At which pressure does the volume per atom of MoTeSe (P6_3mc) reach 22.768 Å³, within 0.100 Å³? Calculations with rev-vdW-DF2 in VASP 6.6.1 can answer this. Runs were possible at a fixed set of settings only. These were 0, 2, 4 and 8 GPa.

At 4 GPa, the calculation gives 21.185 Å³.

The search tries 0 GPa next and gets 22.762 Å³. The reason for this choice is simple. The value was too low, and pressure lowers the volume per atom.

This is close enough to the target of 22.768 Å³. The search stops after two runs.